At which biaxial strain in the (0001) plane does the mean nearest-neighbour distance of AlSb (wurtzite) come to 2.6798 Å, within 0.0030 Å? We answer this with MACE-MPA-0 calculations in MACE. The workflow supports runs at -2.4, -1.2, 0, +1.2 and +2.4 % and at no other settings.

We start at 0 %, which gives 2.6883 Å. So far the result is too high. We know that stretching a crystal usually moves its atoms apart, and that points the search toward -1.2 %. The run with -1.2 % gave 2.6709 Å. No available setting meets the target. The neighbouring settings -1.2 % and 0 % bracket 2.6798 Å, yet both miss the tolerance. Of the two, 0 % comes closest at 2.6883 Å, and linear interpolation puts the target at about -0.6 %.